**Crystals of three elements with a desired effective hole mass**

The target is an effective hole mass of 1.5 mₑ within 0.1 mₑ. Candidates are 11 crystals of three elements, calculated successively with r2SCAN+SOC in the unnamed plane-wave code. Geometries come from an earlier relaxation with r2SCAN.

Earlier calculations give the band gap of each candidate:

| candidate | structure | band gap (eV) |
|---|---|---|
| Y2AlN3 | C2/m | 1.0 |
| Sr3Ti2O7 | I4/mmm | 2.3 |
| Sr3Sn2O7 | I4/mmm | 3.0 |
| AlGa2N3 | C2/m | 1.5 |
| LaHS | P4/nmm | 0.4 |
| MgNb2S4 | Pnnm | 0.6 |
| Sr3Hf2O7 | I4/mmm | 4.3 |
| AlIn2N3 | C2/m | 1.2 |
| Si7Ge2Sn | Cm | 0.4 |
| Si7SnC8 | P3m1 | 1.2 |
| HfTiS4 | P-4m2 | 0.5 |

Among crystals of three elements, a larger band gap has mostly gone with a larger effective hole mass in earlier results, and this guides the search.

For Si7SnC8, the first candidate, the effective hole mass is 0.7 mₑ.

Too low. A larger band gap is needed, so Sr3Sn2O7 (band gap 3.0 eV) is calculated, giving 1.3 mₑ.

The result falls short of the target. Next is Sr3Hf2O7, with a larger band gap of 4.3 eV, which yields 1.5 mₑ.

This crystal is the one sought, and the search ends.